**A target mean nearest-neighbour distance among crystals that contain oxygen**

The aim is to find, among 14 crystals that contain oxygen, a crystal whose mean nearest-neighbour distance is 1.993 Å within 0.020 Å. We calculate one candidate after another, using vdW-DF-C09 in SIESTA 5.4.2.

Each candidate comes with a known mean atomic mass, as listed below.

| candidate | structure | mean atomic mass (u) |
|---|---|---|
| PbO | P4/nmm | 111.6 |
| Sr2RuS2O2 | Imm2 | 53.2 |
| LiPb2BiO6 | R3 | 72.6 |
| Si3SnO8 | C2/m | 27.6 |
| CdCoO2 | Pmmm | 50.8 |
| InOF | Fddd | 49.9 |
| CuSn5O6 | P4mm | 62.8 |
| Zn2CuO3 | P3m1 | 40.4 |
| LaYScAlO6 | R3 | 39.6 |
| ZrNbPb2O6 | P4mm | 69.5 |
| VMnB2O6 | R-3 | 22.3 |
| IrO2 | rutile | 74.7 |
| HfCdMoO6 | P312 | 53.6 |
| MgSnO2 | Imma | 43.8 |

Within crystals that contain oxygen, earlier results show the mean atomic masses and mean nearest-neighbour distances mostly rising together, with a higher mean atomic mass usually meaning a larger mean nearest-neighbour distance. This is what guides our choice.

Our first choice is Si3SnO8. Its mean nearest-neighbour distance is 1.819 Å. The result is below the target, so we pick a crystal with a higher mean atomic mass. MgSnO2, at 43.8 u, gives 2.077 Å. From the last two results, a straight line reaches the target at a mean atomic mass of about 38.5 u. We take LaYScAlO6 (39.6 u), the nearest remaining candidate, and get 2.011 Å. So this is the crystal in question, and no further candidates need to be checked.